For Ti2TaVSi4 (Pmmm), the density depends on the strain along [010] under uniaxial stress. The aim is a density of 6.491 g/cm³, within 0.006 g/cm³. We calculate it with PBEsol in Quantum ESPRESSO. Calculations are available only at the following settings: -1.5, -0.75, 0, +0.75 and +1.5 %.

We begin at +0.75 %. The result is 6.448 g/cm³. So far the result is too low. It is known that stretching a crystal usually lowers its density. The search therefore moves to 0 %. The value there is 6.476 g/cm³.

On a linear estimate, the target lies at about -0.40 %. The nearest setting we can use is -0.75 %. There the value is 6.504 g/cm³. No available setting meets the target. The results for -0.75 % and 0 % enclose 6.491 g/cm³, yet both fall outside the tolerance. Of these, -0.75 % comes nearest, with 6.504 g/cm³. Linear interpolation places the target at about -0.40 %.